At which biaxial strain in the (010) plane does Cd2As3I (C2/c) have a density of 6.00 g/cm³, to within 0.01 g/cm³? Calculations with PBEsol in VASP 6.6.1 are used to answer this. At present, the calculations can be carried out at -1, 0, +1 and +2 % only.

Starting at 0 %, the calculation gives 6.07 g/cm³.

Our value at this stage is too high, and stretching a crystal usually lowers its density. The next setting is therefore +2 %, with a result of 5.94 g/cm³.

Following a linear estimate from the last two results, the target lies near +1.1 %, so the next run is at +1 %. It gives 6.01 g/cm³.

This lies within the tolerance, so the search ends here.